Question: which strain along [0001] under uniaxial stress gives ZnS (P6_3mc) a volume per atom of 19.836 Å³, to within 0.020 Å³? Runs with LAMMPS at the Stillinger-Weber level settle it. The calculations are limited to 0, +1.5, +3 and +4.5 %.

Starting at 0 %, we obtain 19.749 Å³. So far the result is too low, and stretching a crystal usually gives it more volume. The search therefore moves to +3 %, with 19.953 Å³. A straight line through the last two runs reaches the target near +1.3 %. The nearest available setting, +1.5 %, gives 19.845 Å³. At +1.5 %, 19.845 Å³ meets the target of 19.836 Å³, after three runs.